Search over thickness of a film with (0001) faces for a given surface energy of TaSi2 (P6_422)

Which thickness of a film with (0001) faces brings the surface energy of TaSi2 (P6_422) to 2.601 J/m², within 0.004 J/m²? Calculations with PBEsol, done in Quantum ESPRESSO, settle this. Runs are possible only at 4.4, 6.6, 8.7 and 10.9 Å.

First run at 4.4 Å. Result: 2.428 J/m².

The value from the first run is too low. That run used an extreme setting, so only one direction is left. We take 6.6 Å next. The result is 2.603 J/m². This is within the tolerance. The search ends.